Finding the biaxial strain in the (100) plane that gives SiGeAs2O (Cc) a chosen effective hole mass

Problem: find the biaxial strain in the (100) plane for which the calculated effective hole mass of SiGeAs2O (Cc) lies within 0.01 mₑ of 0.50 mₑ. Method: PBEsol, in GPAW 26.7.0. Only the following settings are available for runs: -3.6, -2.4, -1.2 and 0 %.

Starting at -2.4 %, we find 0.43 mₑ. The first value lies below the target. To learn which way to move, we add a run at -3.6 %, giving 0.40 mₑ.

If the value changes linearly, the target lies at about +0.4 %. So we take 0 %, the nearest setting, and find 0.50 mₑ. The value falls within the tolerance, so no further runs are needed. In all, the search took three runs.